Using DFTB+ with non-SCC DFTB, we change the pressure for SiO2 (P6_3/mmc) until its mean nearest-neighbour distance lies within 0.001 Å of 1.572 Å. Calculations are limited to the settings 0, 2, 4 and 6 GPa.

A first calculation at 0 GPa yields 1.581 Å. The value so far is too high. Since pressure usually brings the atoms closer together, the next setting is 2 GPa, which gives 1.574 Å. The step was in the right direction but fell short. Continuing to 4 GPa gives 1.568 Å. Between the neighbouring settings 2 GPa and 4 GPa the result passes 1.572 Å, yet both miss the tolerance. The nearer is 2 GPa at 1.574 Å, and interpolating between them gives roughly 2.7 GPa.